For HfSe2 (CdI2 type), the strain along [11-20] under uniaxial stress is to be found at which the volume per atom equals 25.06 Å³ within 0.01 Å³. Runs are made with rev-vdW-DF2 in Quantum ESPRESSO 7.5. Runs are limited to the following settings: -1.5, -1, -0.5 and 0 %.

Starting at 0 %, the calculation yields 25.14 Å³. Because stretching a crystal usually gives it more volume, a value that is too high indicates on which side the search should continue. Accordingly, -0.5 % is tried next, and 25.06 Å³ is obtained. With this result inside the tolerance, the search is complete after two runs.